**Target maximum zone-centre phonon frequency without LO shift: candidates from crystals of space group P3m1 that contain copper**

Runs with PET-MAD-S 1.6 in UPET 0.3.1 are made on 14 crystals of space group P3m1 that contain copper, one candidate at a time, to find one with a maximum zone-centre phonon frequency without LO shift of 344.7 cm⁻¹ to within 7.0 cm⁻¹. The mean atomic mass is available for all the candidates, as follows.

```
candidate,mean atomic mass (u)
Mg2Cu4Se3S3,53
Al2CuRh,55
CuAgRhIr,117
TiAl2Cu,41
LiCuIBr,69
Cu6TeSeS4,60
Ti2TaCu3,78
CuAuSnBi,147
Cu4TeSeS2,66
LuCuHgAs2,118
Cu6SeS5,52
CuAuPd2Sn,118
MgCu3Se2S2,55
Cu3SeS2,56
```

As a guide: in earlier results for crystals of space group P3m1 that contain copper, a higher mean atomic mass usually came with a lower maximum zone-centre phonon frequency without LO shift. Starting with LiCuIBr: 292.3 cm⁻¹. Too low. Moving to a lower mean atomic mass, we try Cu6SeS5 (52 u), which gives 435.2 cm⁻¹. Too high. Moving to a higher mean atomic mass, we try Cu4TeSeS2 (66 u), which gives 333.7 cm⁻¹. Linear estimate from the last two results: a mean atomic mass of about 64 u. The closest remaining candidate is Cu6TeSeS4, at 60 u, which gives 344.4 cm⁻¹. That is the one. Four runs in all.